For TiTaV2C4 (P2/c), the biaxial strain in the (100) plane giving a volume per atom of 9.947 Å³ (within 0.020 Å³) is determined by PBE calculations in the unnamed code. Results can be obtained for -1.5, -0.75, 0, +0.75 and +1.5 %, but not for intermediate or other settings.

A first run at 0 % gives 9.851 Å³. As the value is too low and stretching a crystal usually gives it more volume, the next run uses +0.75 %. The result is 9.954 Å³. With the target of 9.947 Å³ met within tolerance, no further run is needed. The search took two runs. Between the runs, the interpolated setting for exactly 9.947 Å³ is about +0.699 %.